Among 9 crystals that contain germanium, I am looking for one with a Young's modulus of 155 GPa, within 4 GPa. I calculate the Young's modulus one candidate at a time with PW91 in VASP. The table below gives the formation energy of each candidate, as known from earlier calculations.

| candidate | structure | formation energy (eV/atom) |
|---|---|---|
| GeSn4C3 | P-43m | 0.78 |
| SiGe | wurtzite | 0.05 |
| GeTe | R3m | −0.10 |
| Si7Ge8Sn | P-4m2 | 0.06 |
| Si6GeSn | R3m | 0.08 |
| HfPtGe | half-Heusler | −0.98 |
| TiNiGe | half-Heusler | −0.70 |
| SiGe | NiAs type | 0.37 |
| ZrPtGe | half-Heusler | −1.02 |

Earlier results for crystals that contain germanium indicate that the Young's modulus tends to be lower when the formation energy is higher, so I chose candidates with this in mind.

Starting with SiGe (NiAs type), I get 69 GPa for the Young's modulus. Since the result is too low, I moved to HfPtGe, whose formation energy is lower at −0.98 eV/atom. The result is 159 GPa. I therefore ended the search here, since this is the crystal I set out to find.